## ScIn3O6 (R3): setting the lattice parameter c by changing the share of In replaced by Ga

For ScIn3O6 (R3), the share of In replaced by Ga is changed until the lattice parameter c is 14.238 Å, within 0.040 Å. All runs are done with r2SCAN in VASP 6.6.1. Only the values 0, 33.3, 66.7 and 100 % can be sampled in the calculations.

We start at 66.7 %. The result is 13.809 Å. The result is below the target. A single run cannot show the direction, so the next run is at 100 %. It gives 13.692 Å. The last step went the wrong way. The next run is at 0 %, on the other side, and gives 14.553 Å. The last two runs, joined by a straight line, point to about 37 %. At 33.3 %, the nearest available setting, the result is 14.215 Å. The value is within the tolerance. No further runs are needed. The search took four runs.